Finding the pressure that gives TiWO5 (I4mm) the wanted volume per atom

The question here is which pressure gives TiWO5 (I4mm) a volume per atom of 16.723 Å³, within 0.040 Å³, and we settled it with vdW-DF-cx calculations in SIESTA 5.4.2. The available runs are restricted to 0, 1.5, 3 and 6 GPa, and intermediate settings were not computed.

Starting at 0 GPa, we obtain 17.497 Å³. The value so far is too high, and since pressure lowers the volume per atom, the next run moved to 1.5 GPa, which gave 17.292 Å³. From a straight line through the two latest points, the target should lie at about 5.7 GPa. The closest setting, 6 GPa, gives 16.702 Å³. The target, 16.723 Å³, is thus reached within the tolerance after three runs, and the search ends.